Calculations with PBEsol in VASP 6.6.1 are used to find the biaxial strain in the (0001) plane at which Mg2Zn3SeS4 (R3m) has a band gap of 1.65 eV. A deviation of up to 0.01 eV is accepted. A run can be set up at 0, +1.5, +3 and +4.5 %, but not at any other setting.

Starting at +4.5 %, the calculation gives 1.59 eV. The result of the first run, taken at an end of the available settings, is too low. This leaves the settings on one side only. With +1.5 %, the calculation gives 1.70 eV. A straight line through the last two points crosses the target at about +2.9 %. Of the available settings, +3 % is nearest. It gives 1.65 eV. This result is close enough to the target, so no further run is needed.